# Setting the mean nearest-neighbour distance of Si3Sn (P-4m2) by adjusting the biaxial strain in the (001) plane

The question here is at which biaxial strain in the (001) plane the mean nearest-neighbour distance of Si3Sn (P-4m2) reaches 2.446 Å, to within 0.001 Å. We answer it with GFN1-xTB calculations in tblite 0.8.0. Only the settings -1.6, -0.8, 0, +0.8 and +1.6 % are available for runs.

The first run, at 0 %, gives 2.452 Å. The value so far is too high. Since stretching a crystal usually moves its atoms apart, the next run moves to -0.8 %, which gives 2.446 Å. With 2.446 Å at -0.8 %, the target of 2.446 Å is met, after two runs in total.